Screening crystals that contain magnesium for a target effective hole mass

Which of 11 crystals that contain magnesium has an effective hole mass of 0.409 mₑ, within 0.050 mₑ, is determined by calculating the effective hole mass of one candidate at a time with PBE+D3(BJ) in GPAW. The calculations used structures previously relaxed with PBEsol.

Earlier calculations give the following values of band gap for the candidates.

\begin{tabular}{lrr}
\hline
candidate & structure & band gap (eV) \\
\hline
MgZn2CdSe4 & P3m1 & 1.029 \\
Mg2Cd2TeSe3 & P3m1 & 0.999 \\
MgZn6HgS8 & P3m1 & 1.157 \\
Mg6P3BrCl2 & R32 & 1.094 \\
Mg2HgTe3 & P3m1 & 0.714 \\
MgZnSn2O6 & R3 & 2.038 \\
MgPbS2 & Pmmn & 1.109 \\
MgZn3Se4 & I-42m & 1.649 \\
Mg2SiGeN4 & P2\_1 & 3.475 \\
MgZn2CdS4 & P3m1 & 1.713 \\
Mg2PCl & P-6m2 & 1.241 \\
\hline
\end{tabular}

Among crystals that contain magnesium, a larger band gap has in earlier results mostly gone with a larger effective hole mass, and the choice is made accordingly.

Mg2PCl is calculated first. Its effective hole mass is 0.650 mₑ.

Since the value exceeds the target, the search moves to a smaller band gap and takes Mg2Cd2TeSe3 (0.999 eV). Its result is 0.386 mₑ.

With this result the target of 0.409 mₑ is met within the tolerance, and the search among the crystals ends here.